**Determination of the number of layers at which CdBr2 (R-3m) reaches a target band gap**

This search determines the number of layers that brings the band gap of CdBr2 (R-3m) to 3.61 eV, within 0.02 eV. Calculations use r2SCAN+D3(BJ) and are performed in VASP. Runs are available only at the following settings: 1, 2, 3 and 5 layers.

First run: setting 1 layer, result 3.96 eV.

The first run used a setting at one end of the available range and gave a value above the target. Only settings on one side remain. The next run uses 3 layers and gives 3.62 eV.

This meets the target within the tolerance, which concludes the search.